The goal is to find, among 11 crystals that contain phosphorus, a crystal whose Debye temperature is 320.3 K to within 20.0 K. The Debye temperature was computed with PBE in the unnamed plane-wave code, candidate by candidate.

Here is the mean nearest-neighbour distance for each candidate, taken from earlier calculations:

| candidate | structure | mean nearest-neighbour distance (Å) |
|---|---|---|
| K2NaAlP2 | Ibam | 2.80 |
| SrHgPI | Pmm2 | 2.86 |
| Ga2SbP | P-4m2 | 2.52 |
| AlGa2B3P6 | Cm | 2.08 |
| B3PN2 | Cmc2_1 | 1.66 |
| In2AsP | P-4m2 | 2.62 |
| Ga5InP6 | Cm | 2.39 |
| GaIn2Sb2P | P3m1 | 2.65 |
| Al4SbAsP2 | R3m | 2.44 |
| CaBe2AsP | C2/m | 2.39 |
| Al2Ga2As3P | Fmm2 | 2.43 |

Earlier results for crystals that contain phosphorus show that a larger mean nearest-neighbour distance mostly goes with a lower Debye temperature, so that's a useful guide for picking the next candidate.

Starting with B3PN2, the calculated Debye temperature is 1448.4 K. Since the result is above the target, I picked a crystal with a larger mean nearest-neighbour distance, K2NaAlP2 with 2.80 Å, and got 317.9 K. This one meets the target of 320.3 K, so the search ends here after two runs.